The search covers 11 crystals that contain nitrogen. The goal is a volume per atom within 0.5 Å³ of 14.7 Å³, computed with r2SCAN in VASP 6.6.1 for one candidate after another. The table lists the known mean atomic mass of every candidate.

```
candidate  structure  mean atomic mass (u)
In2AsN         P-4m2                 79.64
ZrTiN2          R-3m                 41.78
GaN             Fmm2                 41.87
YN         CsCl type                 51.46
Ga3AlN4           P1                 36.52
BN              Amm2                 12.41
BN              Cmm2                 12.41
In3P2N          P3m1                 70.07
SiN         wurtzite                 21.05
H3C5I2N         Fmm2                 30.08
TaN        NiAs type                 97.48
```

The choice follows a trend from earlier results for crystals that contain nitrogen: where the mean atomic mass is higher, the volume per atom is mostly larger as well.

SiN is calculated first and gives 9.7 Å³.

This is too low, so the next candidate has a higher mean atomic mass: YN, at 51.46 u. It gives 13.3 Å³.

A linear estimate from the last two results places the target near a mean atomic mass of 63.29 u. The closest candidate left is In3P2N, at 70.07 u, which yields 22.2 Å³.

The search is complete without a hit. Its guiding rule, applied to the results, places the mean atomic mass of the wanted crystal between 51.46 u and 70.07 u. All untried candidates fall outside this window. The closest value, 13.3 Å³, was found for YN.